Which of the 13 crystals of three elements reaches a minimum direct gap of 1.74 eV, within 0.20 eV, follows from calculations with HSE06@PBE in GPAW 26.7.0, run for one candidate at a time. Before these calculations, a relaxation with PBE fixed the crystal structures.

The following table lists the mean atomic mass of each candidate, which is already known.

```
candidate  structure  mean atomic mass (u)
Hf3SiO8         C2/m                    58
Ag2HBr        P4/nmm                    74
Si3CO8          Cmmm                    19
SiGeO4      P2_12_12                    27
SrZrN2          R-3m                    52
LiAuO           Fddd                    73
Sr2HfO4       I4/mmm                    60
KGaF4         I4/mcm                    31
GaAlSb2          R3m                    85
InTlTe2       I4/mcm                   144
Mg2CdO3        I-4m2                    35
HgPbS2           R3m                   118
MgGeO3           R-3                    29
```

Among crystals of three elements, a higher mean atomic mass mostly goes with a smaller minimum direct gap, according to earlier results. The search uses this to choose candidates.

The first result, for Mg2CdO3, is 2.87 eV. That is too high, so the next candidate has a higher mean atomic mass: Hf3SiO8, with a mean atomic mass of 58 u. It gives 4.52 eV. The step to Hf3SiO8 goes the wrong way despite the rule of thumb. The mean atomic mass guides the search only roughly. Since the value lies above the target, the search picks HgPbS2, whose mean atomic mass of 118 u is higher. It gives 1.66 eV. This crystal is the one the search looks for, so the search stops here.